### Looking among crystals of four elements for a given elastic constant C13

I look among 12 crystals of four elements for one with an elastic constant C13 of 57.0 GPa, to within 1.0 GPa. Each candidate is calculated in turn with PET-OMAD-S in UPET. For each candidate the mean nearest-neighbour distance is already known from earlier calculations, as follows.

```
candidate           mean nearest-neighbour distance (Å)
Mg2SiGeSe6 (R3)                                  2.4660
ZnAg2SnS4 (I-42m)                                2.3916
Zn3CdSe3S (R3m)                                  2.4068
YNbBe2Ge2 (P-3m1)                                2.3889
CaMg2BiAs (P3m1)                                 2.8162
Sc2AlGaSe6 (R3)                                  2.5756
GaIn2As2P (P3m1)                                 2.4929
Li2AlGa2As (P3m1)                                2.6329
Lu3CuTe2S3 (P-62m)                               2.4445
CsSc2AsC (P4mm)                                  2.5497
AlGaIn2S6 (R3)                                   2.4333
TiTaSiC (R3m)                                    2.2716
```

My choice follows earlier results for crystals of four elements, in which a larger mean nearest-neighbour distance mostly came with a lower elastic constant C13. I start with AlGaIn2S6: 52.6 GPa. Too low, so next a crystal with a smaller mean nearest-neighbour distance: Zn3CdSe3S, at 2.4068 Å. It gives 40.2 GPa. Zn3CdSe3S does not follow the guide: its result is further off. So mean nearest-neighbour distance is not the only thing that matters, and I continue. Since the value is too low, I pick TiTaSiC, whose mean nearest-neighbour distance is smaller at 2.2716 Å. Result: 130.1 GPa. Taking the last two results as a straight line, the target lies at a mean nearest-neighbour distance near 2.3815 Å, so I calculate YNbBe2Ge2 (2.3889 Å) next: 59.8 GPa. The linear estimate from the last two results is a mean nearest-neighbour distance of roughly 2.3936 Å. The closest remaining candidate is ZnAg2SnS4, at 2.3916 Å. Result: 57.2 GPa. This is the crystal sought. Search finished after five runs.